Goal: a volume per atom of 14.31 Å³ for ReMo (P3m1), within 0.04 Å³, by choosing the pressure. Method: PET-OMAD-S, run in UPET. Runs are available only at 0, 4, 8 and 16 GPa.

The starting point is 8 GPa. There the value is 14.68 Å³.

At this point the value is too high. A known fact helps here: pressure lowers the volume per atom. It points the search toward 16 GPa. The value for 16 GPa is 14.33 Å³.

That result is close enough to the target of 14.31 Å³. The search stops here.